The task is to find, among 13 crystals that contain sodium, a crystal with a shear modulus of 10.0 GPa, to within 2.0 GPa, calculating one candidate at a time with SevenNet-l3i5 in SevenNet 0.13.0. Here is the formation energy for each candidate, taken from earlier calculations:

| candidate | structure | formation energy (eV/atom) |
|---|---|---|
| NaLi2Rh3O6 | C2/m | −1.17 |
| NaAuO | Cmme | −0.76 |
| BaNa4SrCd2Sb4 | Pm | −0.63 |
| Na2OsSe4 | P-62m | −0.39 |
| Na3AgO3 | P4_2/mnm | −0.99 |
| Na2CaZrS4 | Pc | −1.54 |
| NaLiY2Se4 | Cm | −1.68 |
| Na2TaNbO6 | R-3 | −2.53 |
| NaYSi2O6 | P4/mmm | −2.67 |
| Na6ZnAlSn | C2/m | −0.05 |
| Na4SiGeS4O2 | Cm | −1.34 |
| K2Na2I2O | I4/mmm | −1.33 |
| KNaTaNbO6 | R3 | −2.53 |

For crystals that contain sodium, earlier results show that the formation energy and the shear modulus mostly move in opposite directions, with a higher formation energy going along with a lower shear modulus, and that guides the search.

1. The first candidate is BaNa4SrCd2Sb4, with a shear modulus of 6.5 GPa.
2. Since that is too low, NaAuO, with a lower formation energy of −0.76 eV/atom, is next. Result: 6.1 GPa.
3. For NaAuO the rule of thumb fails, and the result drifts away from the target. So the formation energy isn't everything, and we carry on. We're below the target, so we pick Na3AgO3, whose formation energy of −0.99 eV/atom is lower. That gives 11.3 GPa.

So Na3AgO3 is our answer, at 11.3 GPa against a target of 10.0 GPa, found in three runs.